For Zr2TiPb3O9 (Pm), the goal is a mean nearest-neighbour distance of 2.0621 Å, with a tolerance of 0.0009 Å. The setting to vary is the biaxial strain in the (001) plane, and each run is a SevenNet-0+D3(BJ) calculation in SevenNet. The available runs cover -2, -1, 0 and +1 % and nothing in between.

A first run at +1 % returns 2.0793 Å. The value so far is too high. Since stretching a crystal usually moves its atoms apart, the next setting to try is -1 %, which gives 2.0623 Å. With the target reached within the tolerance, no further runs are needed. In total the search took two runs.